## Which pressure gives GaCuO2 (R-3m) the desired minimum direct gap

Target: a minimum direct gap of 3.27 eV for GaCuO2 (R-3m), within 0.01 eV. Setting: pressure. Method: GLLB-SC in GPAW. Structural relaxation was done separately, with PBEsol. Calculations are available only at 0, 2.5, 5 and 10 GPa.

The first run, at 0 GPa, gives 2.97 eV. The search began at an end of the available settings. That result falls short of the target. The next candidate is 2.5 GPa, on the only side left. It yields 3.05 eV. A straight line through the last two runs reaches the target at about 9.4 GPa. The nearest available setting is 10 GPa. It gives 3.27 eV. This is within the tolerance of the target, so the search stops.